The question is which of 13 crystals that contain sulfur has a minimum direct gap of 0.405 eV, within 0.090 eV. We calculate the minimum direct gap with r2SCAN in GPAW 26.7.0, one candidate at a time. Before these calculations, the crystal structures had already been relaxed with PBEsol. The mean atomic mass of every candidate is known in advance, so here it is.

| candidate | mean atomic mass (u) |
|---|---|
| RbScS2 (R-3m) | 49 |
| ZnS (wurtzite) | 49 |
| BaSn2PbS4 (C2/m) | 89 |
| Cu3TeS3Cl (R3m) | 56 |
| Cd6SeS5 (P-3m1) | 76 |
| Pb2SeS (Pmn2_1) | 131 |
| MgCd3Se2S2 (P3m1) | 73 |
| ReTeS (F-43m) | 115 |
| LiNbS2 (P6_3/mmc) | 41 |
| Zn2Pb2SeS3 (P3m1) | 90 |
| AlGaIn2S5O (Cm) | 50 |
| ScCu3S3 (R-3) | 47 |
| ZnPbSeS (R3m) | 96 |

So for crystals that contain sulfur, the earlier results suggest a rule: when the mean atomic mass is higher, the minimum direct gap is mostly smaller. We use that to pick candidates.

Let's begin with ZnS. Its minimum direct gap is 2.865 eV.

Since that's too high, we look for a higher mean atomic mass. For Pb2SeS the mean atomic mass is 131 u, and the result is 0.456 eV.

Since the result is within the tolerance of the target value, this is the crystal we wanted.